## Identifying a crystal with a specified maximum zone-centre phonon frequency without LO shift among crystals of space group P3m1

A search was undertaken among 9 crystals of space group P3m1 for a maximum zone-centre phonon frequency without LO shift of 348 cm⁻¹, within 20 cm⁻¹. Candidates are treated individually, with PET-OMat-S in UPET.

The table below gives the known mean atomic mass for every candidate.

```
candidate	mean atomic mass (u)
Ga3In3Sb2N4	71.10
Al2GaSb2N	63.54
Al3NiIrRu	72.15
GaCuAg	80.38
Ti3Nb5C4	54.68
Fe3CoPd2	73.22
FeCu2Se2S	62.16
Ti2Sn2Pb3C3	99.08
CrW2MoN4	71.46
```

For crystals of space group P3m1, a higher mean atomic mass has mostly been accompanied by a lower maximum zone-centre phonon frequency without LO shift in earlier results. This relation is used to direct the search.

The first candidate is Ti3Nb5C4, whose maximum zone-centre phonon frequency without LO shift comes out as 646 cm⁻¹. Because the result is too high, a candidate with a higher mean atomic mass followed, namely Fe3CoPd2 with 73.22 u. The calculated value is 250 cm⁻¹. From a linear estimate through the last two points, a mean atomic mass of about 68.63 u is expected to meet the target. Ga3In3Sb2N4, with 71.10 u, lies closest, and it gave 618 cm⁻¹. Since the value exceeds the target, the next candidate was chosen with a higher mean atomic mass. This is Al3NiIrRu, at 72.15 u, and the result was 338 cm⁻¹. The result matches the target of 348 cm⁻¹, so this is the crystal that was looked for.